Finding the pressure at which CdPbTe2 (P3m1) reaches a target mean nearest-neighbour distance

Calculations at the LDA level in Quantum ESPRESSO were used to locate the pressure at which CdPbTe2 (P3m1) attains a mean nearest-neighbour distance of 2.8302 Å, to within 0.0020 Å. Runs can be carried out only at 0, 0.5, 1, 1.5 and 2 GPa, with no intermediate settings.

Starting at 0 GPa, we obtain 2.8470 Å.
So far the value is too high. It is known that pressure usually brings the atoms closer together, and the search therefore continues with 1 GPa, for which we obtain 2.8239 Å.
From a straight line through the last two points, the target should lie at roughly 0.73 GPa. The run at 0.5 GPa, the nearest setting available, yields 2.8353 Å.
Neither 0.5 GPa nor 1 GPa, which are adjacent among the available settings, brings the result within the tolerance, even though the target of 2.8302 Å lies between their results. The closest is 0.5 GPa, with 2.8353 Å. On a straight line between the two results, the target would be reached at about 0.72 GPa.